**Finding the biaxial strain in the (001) plane that gives Ba2RuPbO6 (P4/mmm) a target mean nearest-neighbour distance**

This workflow looks for the biaxial strain in the (001) plane that brings the mean nearest-neighbour distance of Ba2RuPbO6 (P4/mmm) to 2.1814 Å, with a tolerance of 0.0020 Å. The calculations use PBEsol in GPAW. No run can be made at settings other than -2.4, -1.2, 0, +1.2 and +2.4 %.

A first run is made at 0 %. It gives 2.1887 Å.

The next setting follows from the fact that stretching a crystal usually moves its atoms apart. Since the value so far is too high, the run is made at -1.2 %, and the result is 2.1801 Å.

That is close enough to the target of 2.1814 Å, and the search stops after two runs.